This part records a search among 12 point defects in crystals that contain zinc for a gap between filled and empty levels of 1.16 eV, within 0.08 eV. Each candidate was calculated on its own with HSE06 in the unnamed code.

The table below lists the distance to the site's neighbours of each candidate, taken from earlier calculations.

```
candidate    crystal structure                      defect  mean distance to neighbours (Å)
ZnAl2O4                 spinel  Co-doped, cell of 28 atoms                           1.9557
ZrZnN2                    P3m1  Si-doped, cell of 36 atoms                           2.5144
ZnSiP2                   I-42d                      25% Sn                           2.4743
Mg2ZnSe2S               Cmc2_1  Sb-doped, cell of 48 atoms                           2.7506
Zn2Sn2Sb3As                 C2  In-doped, cell of 32 atoms                           2.7702
ZnCuAgSnTe4                I-4  In-doped, cell of 32 atoms                           2.8002
ZnAlNO                  Pca2_1   C-doped, cell of 32 atoms                           1.9690
Zn3N2                     Ia-3  Ga-doped, cell of 40 atoms                           1.9968
ZnGeAs2                  I-42d  Nb-doped, cell of 40 atoms                           2.5021
ZnGeP2                   I-42d  Se-doped, cell of 32 atoms                           2.5209
ZnCN2                    I-42d  Ga-doped, cell of 32 atoms                           1.7561
Sr2ZnBiP                P2_1/m  Sn-doped, cell of 30 atoms                           2.6623
```

In my earlier results for point defects in crystals that contain zinc, those with a larger distance to the site's neighbours mostly have a smaller gap between filled and empty levels. I used this to guide the choice, but only within point defects in crystals that contain zinc.

First I calculated C-doped ZnAlNO and got 1.71 eV. Since the result was too high, the next candidate needed a larger distance to the site's neighbours. I chose ZnSiP2 with 25% Sn, with 2.4743 Å, and got 2.00 eV. With ZnSiP2 with 25% Sn the value moved away from the target, which the rule of thumb did not predict. The distance to the site's neighbours is not the whole story, and I continued. To bring the value down, I turned to a crystal with a larger distance to the site's neighbours. That was Sb-doped Mg2ZnSe2S, at 2.7506 Å, which gave 1.17 eV. That is the crystal I was looking for: Sb-doped Mg2ZnSe2S, with 1.17 eV, found in three runs.